The task is to find the pressure at which InCu4Bi (P-6m2) has a mean nearest-neighbour distance of 2.561 Å, within 0.003 Å. For this, calculations are made with PBE in GPAW. It should be kept in mind that runs are possible at 0, 4, 8 and 12 GPa and at no other settings.

At 0 GPa, the first run gives 2.601 Å.

A value that is too high has been obtained. As pressure usually brings the atoms closer together, the next run is made at 8 GPa. This run yields 2.562 Å.

The result is close enough to the target, 2.561 Å, and no further runs are needed. In total, two runs were made.